The aim is to find the share of Sn replaced by Ge at which the Poisson's ratio of SiSn (zinc blende) reaches 0.2234, to within 0.0010. Calculations with PBE in VASP are used for this. Calculations are restricted to 0, 25, 50, 75 and 100 %, with no values in between.

The search starts at 75 %, which gives 0.2071. The result falls short of the target. To find the direction, a second run is made at 100 %, which gives 0.1992. By a linear estimate the target lies at about 23 %. The nearest setting is 25 %, and it returns 0.2229. The result is close enough to the target, and no further runs are needed.

Table of runs, in order of execution:

```
share replaced (%)  Poisson's ratio
75                           0.2071
100                          0.1992
25                           0.2229
```